## Finding a target formation energy among crystals that contain scandium

The task is to find, among 9 crystals that contain scandium, one whose formation energy is −3.2051 eV/atom within 0.1000 eV/atom. The formation energy comes from PBEsol calculations in GPAW 26.7.0, run for one candidate at a time. Earlier calculations already provide the volume per atom of all candidates:

```
candidate           volume per atom (Å³)
ScIn2N3 (P3m1)                      15.0
La2ScAlO6 (P4/mmm)                  11.9
Sc2O3 (R-3c)                        11.5
KScHf2O6 (Amm2)                     13.7
LiSc2Pt (Heusler)                   17.4
Ba2ScTaO6 (Pmm2)                    13.9
ScCuS2 (R-3m)                       21.2
ScNbBr2N2 (P-6m2)                   17.8
LiScSeS (P-6m2)                     21.7
```

The choice follows a trend seen in earlier results for crystals that contain scandium: those with a larger volume per atom mostly have a higher formation energy as well.

1. The first candidate is ScNbBr2N2, with a formation energy of −0.8992 eV/atom.
2. That is too high, so the next pick has a smaller volume per atom: Sc2O3, with 11.5 Å³. It gives −3.6087 eV/atom.
3. Linearly, the last two results point to a volume per atom near 12.4 Å³. The next candidate is La2ScAlO6, whose volume per atom of 11.9 Å³ is nearest, and it gives −3.3784 eV/atom.
4. Too low. The next candidate is KScHf2O6, whose volume per atom is larger at 13.7 Å³, and it gives −3.1317 eV/atom.

That matches the target within the tolerance, so the search stops with this crystal.